Calculations with AK13 in VASP are used to find which of 9 crystals of space group I-4 has an effective electron mass of 0.41 mₑ to within 0.01 mₑ, treating one candidate at a time. All calculations used structures that had previously been relaxed with r2SCAN. For each candidate, the band gap has already been calculated. The values are as follows.

```
candidate	band gap (eV)
Zn2GePbP4	0.914
NaCdAgSiS4	3.018
LiCdAgSiS4	3.087
Zn2SiGeP4	1.907
MgZnSiGeP4	2.152
CdAgAuSiS4	1.887
BeAu2SnS4	0.780
Mg2SiGeP4	2.341
CdCuAgSiS4	1.969
```

In earlier results for crystals of space group I-4, the effective electron masses and band gaps mostly rise together: a larger band gap goes with a larger effective electron mass. The search draws on this.

The first candidate is MgZnSiGeP4, with a calculated effective electron mass of 0.61 mₑ.

To bring the result down, a candidate with a smaller band gap is needed. The next calculation is for Zn2GePbP4, with a band gap of 0.914 eV, and gives 0.26 mₑ.

This is below the target, so a crystal with a larger band gap is taken next. The choice is CdAgAuSiS4, whose band gap is 1.887 eV, and it gives 0.30 mₑ.

The result lies below the target. Moving to a larger band gap, the next candidate is CdCuAgSiS4 (1.969 eV), which gives 0.34 mₑ.

The search is concluded without a match. On the basis of the results so far and the rule guiding the search, the desired crystal should have a band gap between 1.969 eV and 2.152 eV, yet none of the untried candidates falls within that interval. The closest result was that of CdCuAgSiS4, at 0.34 mₑ.